Using PBEsol in VASP 6.6.1, we search for the biaxial strain in the (100) plane that gives CaCuO2 (P4/mmm) a product of resistivity and mean free path of 18.73 ×10⁻¹⁶ Ω m², within 0.03 ×10⁻¹⁶ Ω m². At settings other than -1, 0, +1 and +2 %, no runs could be done.

At 0 %, the first calculation gives 18.31 ×10⁻¹⁶ Ω m². Too low so far, and with only one run the direction is not known. A second run at -1 % gives 18.10 ×10⁻¹⁶ Ω m². A linear estimate based on the last two runs points to about +2.0 %. We therefore run at +2 %, the closest available setting, and obtain 18.73 ×10⁻¹⁶ Ω m². This is within the tolerance, so the search ended after three runs.